At which pressure the volume per atom of TaNbSiC (R3m) reaches 13.5 Å³, within 0.1 Å³, is determined below by a series of r2SCAN calculations in VASP. The available runs are restricted to the settings 0, 2.5, 5 and 10 GPa.

At 5 GPa, the first run yields 13.8 Å³.

The last value was too high. Because pressure lowers the volume per atom, the search continued at 10 GPa, where the value is 13.5 Å³.

With this result the target of 13.5 Å³ is met within the tolerance, and the search ends.